Identifying one of the films that contain nitrogen with a specified ionisation energy

This entry records a search among 13 films that contain nitrogen for one with an ionisation energy of 5.314 eV, to within 0.100 eV. Candidates are calculated one after another using vdW-DF-cx in SIESTA 5.4.2. Structural relaxation was carried out separately, with PBE, before the present calculations.

From previous calculations, the following values of the band gap are known for the candidates.

```
candidate	crystal structure	film	band gap (eV)
Al3In2N5(11-20)	–	8 Å, In at the surface	0.962
GaN(10-10)	–	11 Å, Ga at the surface	1.490
Ga3InN4(10-10)	–	11 Å, In at the surface	0.427
ZnSiN2(11-20)	R3m	4.6 Å	1.014
TaAlN2O(010)	Cc	6.1 Å	1.344
Sc2Al3N5(11-20)	–	8 Å, Sc at the surface	2.297
Si2N2O(010)	Cmc2_1	8.3 Å	2.865
Sc5InN6(010)	Cmmm	20.5 Å	0.336
AlBN2(11-20)	P3m1	5.7 Å	2.399
AlN(11-20)	wurtzite	6.3 Å	2.806
ScGa3N4(10-10)	–	11 Å, Sc at the surface	1.483
GaInN2(11-20)	R3m	6.8 Å	0.848
B3P2N(110)	–	10 Å, N at the surface	0.727
```

The choice is guided by a trend seen in earlier results for films that contain nitrogen: where the band gap is larger, the ionisation energy is mostly higher as well.

The first calculation, for Si2N2O(010), yielded 6.605 eV. The result exceeds the target. The next candidate is therefore ScGa3N4(10-10), whose band gap is smaller at 1.483 eV. Its result was 3.146 eV. Drawing a straight line through the previous two results pointed to a band gap of about 2.349 eV. Among those left, AlBN2(11-20) (2.399 eV) was closest. Its result was 5.355 eV. This identifies the crystal in question, and no further candidates were examined.